### Finding the share of Ge replaced by Si that gives Ge2SnN4 (Pm) a target mean nearest-neighbour distance

The question is which share of Ge replaced by Si brings the mean nearest-neighbour distance of Ge2SnN4 (Pm) to 1.8015 Å within 0.0040 Å. I calculate this with r2SCAN in the unnamed plane-wave code. Runs were possible only at 0, 25, 50, 75 and 100 %, so the answer is limited to these settings.

At 0 %, the first result is 1.8748 Å. At the extreme setting used first, the computed value is too high. The remaining settings lie on a single side, and 50 % is taken next. It gives 1.8150 Å.

The last step helped but not enough, so I go on to 100 %, which gives 1.7905 Å. The last two runs, joined by a straight line, point to about 78 %. I take 75 % as the nearest setting and obtain 1.7995 Å. This falls within the tolerance, so I ended the search.